Crystals with the rock-salt structure: selection by density

Among 10 crystals with the rock-salt structure, a crystal is sought whose density is 7.0 g/cm³, within 0.1 g/cm³. Each candidate is calculated in turn with PET-OMat-S, using UPET 0.3.1.

Known values of the mean atomic mass for the candidates are as follows.

```
candidate	mean atomic mass (u)
InTe	121.2
RbI	106.2
NdTe	135.9
DyBi	185.7
FeSi	42.0
AlAs	51.0
NaI	74.9
AgBr	93.9
KI	83.0
LiI	66.9
```

Within crystals with the rock-salt structure, earlier data show that crystals with a higher mean atomic mass mostly also have a higher density. This is used to direct the search.

For the first candidate, NaI, the density is found to be 3.6 g/cm³.

As the value is below the target, NdTe is tried next, having a higher mean atomic mass (135.9 u). It yields 7.0 g/cm³.

The crystal therefore meets the requirement, and the search stops after two runs.